Finding a wanted band gap among crystals that contain cadmium

Among 10 crystals that contain cadmium, one is sought whose band gap equals 2.810 eV within 0.070 eV. Each candidate is calculated in turn with HSE06 in the unnamed code.

Values of the formation energy for the candidates are known from earlier calculations and are collected below.

```
candidate             formation energy (eV/atom)
ZnGa2CdCu2S6 (P1)                        -0.7561
Mg2CdSeS2 (Cmc2_1)                       -1.2820
Mn3CdTe4 (P-43m)                         -0.6876
Mg5CdTe6 (Pm)                            -0.9688
Zn4CdTeSe4 (Imm2)                        -0.7832
MnCd3Te4 (P-43m)                         -0.6326
Cd2Si (antifluorite)                      0.2119
CdCu2SnS4 (I-42m)                        -0.5456
Mg4Cd5HgTe10 (C222)                      -0.7420
Cd4SeS3 (Pmm2)                           -0.7778
```

Among crystals that contain cadmium, a higher formation energy has mostly gone with a smaller band gap in earlier results, and the search makes use of this.

Starting with Mg4Cd5HgTe10, the search obtains a band gap of 1.910 eV. The result lies below the target, so the search turns to Mg5CdTe6, whose formation energy of -0.9688 eV/atom is lower. Its calculated value is 2.825 eV. This is close enough to the target of 2.810 eV, and the search among the crystals ends here.